Search among crystals of three elements for a given shear modulus

The question is which of 12 crystals of three elements reaches a shear modulus of 8.44 GPa, with a tolerance of 2.00 GPa. Candidates are calculated individually with SevenNet-l3i5 in SevenNet. The mean nearest-neighbour distance of each candidate is known from earlier calculations and is listed below.

| candidate | mean nearest-neighbour distance (Å) |
|---|---|
| Y4As2S3 (P-6m2) | 2.7567 |
| GdNbS4 (C2/c) | 2.4477 |
| NbAsO5 (Cc) | 1.8135 |
| PdPtTe4 (P2_1/c) | 2.7634 |
| BaGeO3 (cubic perovskite) | 2.1591 |
| GaInBi2 (P4_2/nmc) | 3.0718 |
| CuAg2Sb (Pmm2) | 2.8529 |
| Ga2Pt3Sn2 (Cm) | 2.6272 |
| Ir2SiGe (P2_1) | 2.3915 |
| GeSn5N8 (Pm) | 2.0027 |
| Co2NiRu3 (P4/mmm) | 2.5014 |
| HfGe3Sn4 (P3m1) | 2.6415 |

The candidates are crystals of three elements. For such crystals of three elements, earlier results link a larger mean nearest-neighbour distance with a lower shear modulus in most cases. The choice relies on this link.

GdNbS4 is calculated first and gives 25.61 GPa. The result is too high, so the next candidate has a larger mean nearest-neighbour distance: HfGe3Sn4, at 2.6415 Å. It gives 8.88 GPa. This crystal meets the target, which ends the search.